The aim was to find, among 11 crystals that contain niobium, one whose band gap is 2.56 eV to within 0.10 eV, calculating candidates one after another with PBE in SIESTA 5.4.2. Before the calculations, the structures were relaxed with a different method, LDA. The candidates and their known mean atomic mass are as follows.

```
candidate,structure,mean atomic mass (u)
NaNbSeS,P-6m2,56.73
TiNbCo6,P4/mmm,61.80
NaNbO3,Pna2_1,32.78
LuNbSiGeO8,I-4m2,41.38
Ta5Nb,Cmmm,166.28
TaNbP2O8,I-4m2,38.65
ZrNb3Si4,Pmm2,60.29
NbMo5,Cmmm,95.44
TaNbAl2O8,I-4m2,37.98
NaZrNbPbO6,F-43m,51.03
TaNbGa2O8,I-4m2,45.11
```

In earlier results for crystals that contain niobium, the band gap was mostly smaller where the mean atomic mass was higher. The search uses this as a guide.

1. The search began with LuNbSiGeO8, with a result of 3.04 eV.
2. The value is above the target, and the next candidate therefore has a higher mean atomic mass. For NaZrNbPbO6, with 51.03 u, the result is 2.48 eV.

The result falls within the tolerance, so this is the crystal the search was looking for.